# Finding the biaxial strain in the (001) plane that gives Si6GeC (Pm) the wanted mean nearest-neighbour distance

The question is at which biaxial strain in the (001) plane the mean nearest-neighbour distance of Si6GeC (Pm) reaches 2.150 Å, within 0.001 Å. I answer it with SevenNet-l3i5 calculations in SevenNet. The settings open to me are -4.5, -3, -1.5 and 0 %. Nothing in between can be run.

The first run, at 0 %, gives 2.158 Å.

It is known that stretching a crystal usually moves its atoms apart. The value I have is too high, so I stepped to -3 % on the appropriate side and obtained 2.141 Å.

From the last two runs, a linear estimate points to about -1.4 %, so I chose -1.5 % as the nearest available setting. It gives 2.149 Å.

This value is acceptable, and I stopped the search.